Screening of crystals that contain arsenic by effective hole mass

This search looked among 12 crystals that contain arsenic for one with an effective hole mass of 0.283 mₑ, within 0.060 mₑ, calculating one candidate after another with PBE+D3(BJ) in VASP 6.6.1. For each candidate the minimum direct gap was known from earlier calculations, as listed in the following table.

<table>
<tr><th>candidate</th><th>minimum direct gap (eV)</th></tr>
<tr><td>Mg4AsI5 (I4/mmm)</td><td>1.333</td></tr>
<tr><td>AgAsH4O4 (P2/m)</td><td>1.371</td></tr>
<tr><td>Sb3As5O12 (P1)</td><td>3.357</td></tr>
<tr><td>MoAsBr (R3m)</td><td>0.797</td></tr>
<tr><td>CaAsTe3 (R-3)</td><td>0.858</td></tr>
<tr><td>Al2SbAs (P-4m2)</td><td>0.707</td></tr>
<tr><td>Al2BAsN4 (Cm)</td><td>1.814</td></tr>
<tr><td>AlAsSe2S2 (P-4)</td><td>1.195</td></tr>
<tr><td>LiAsO2 (P3m1)</td><td>2.289</td></tr>
<tr><td>Al2Ga2InAs5 (I-4m2)</td><td>0.634</td></tr>
<tr><td>Al2B4AsN5 (Amm2)</td><td>0.832</td></tr>
<tr><td>As4S3O3 (C2)</td><td>2.326</td></tr>
</table>

The candidates were ordered using earlier results for crystals that contain arsenic: in those, a larger minimum direct gap mostly meant a larger effective hole mass.

For AgAsH4O4, the first candidate, the effective hole mass came out as 1.394 mₑ.

Too high, so the search moved to a smaller minimum direct gap, choosing Al2Ga2InAs5 at 0.634 eV. It gave 0.124 mₑ.

Drawing a straight line through the last two results gave a minimum direct gap of about 0.726 eV. Al2SbAs, at 0.707 eV, was closest among those left and gave 0.193 mₑ.

Being too low, the result pointed to a larger minimum direct gap. MoAsBr (0.797 eV) was calculated next and gave 1.146 mₑ.

No untried candidate was found with a minimum direct gap between 0.707 eV and 0.797 eV, the range in which the results and the search rule placed the wanted crystal. The nearest value recorded was 0.193 mₑ, for Al2SbAs. The search was closed at that point.